Task: find the biaxial strain in the (110) plane that brings the density of MnFe3 (P4/mmm) to 8.151 g/cm³ (tolerance 0.010 g/cm³). Method: PBE, program: GPAW. The set of settings for which results can be obtained is limited to -2, -1, 0, +1 and +2 %.

First run: +2 %, result 8.021 g/cm³.
With the value too low, the next setting is chosen on the side indicated by physics: stretching a crystal usually lowers its density. This gives +1 %, with the result 8.090 g/cm³.
From the last two runs, a straight line puts the target near +0.1 %. Taking the closest setting, 0 %, gives 8.153 g/cm³.
The tolerance is met, so no further run is needed.